Out of 12 crystals of space group Pmm2 that contain carbon, we want the one with a bulk modulus of 109 GPa, within 8 GPa. Calculations use PET-OMat-S in UPET and treat one candidate at a time.

Previous calculations have already given the formation energy of all candidates, summarised below.

| candidate | formation energy (eV/atom) |
|---|---|
| NbVCN | -0.677 |
| VWC2 | -0.194 |
| ZrTa3C4 | -0.187 |
| Ta3NbC4 | -0.206 |
| Si3GeC2 | 0.175 |
| MgGaB2C2 | 0.243 |
| HfSi5Ge2C4 | 0.127 |
| TaNbC2 | -0.186 |
| LaYNi2C4 | -0.337 |
| TaMoCN | -0.690 |
| TiTaCN | -0.759 |
| Ta3Nb3C2N4 | -0.909 |

Earlier results for crystals of space group Pmm2 that contain carbon show that those with a higher formation energy mostly have a lower bulk modulus. We use this to decide which candidate to try next. Starting with Ta3Nb3C2N4, we find a bulk modulus of 310 GPa. That is too high, so the next candidate has a higher formation energy: HfSi5Ge2C4, with 0.127 eV/atom. It gives 131 GPa. The value exceeds the target, so MgGaB2C2, with a higher formation energy of 0.243 eV/atom, comes next and gives 109 GPa. That makes it the crystal we set out to find.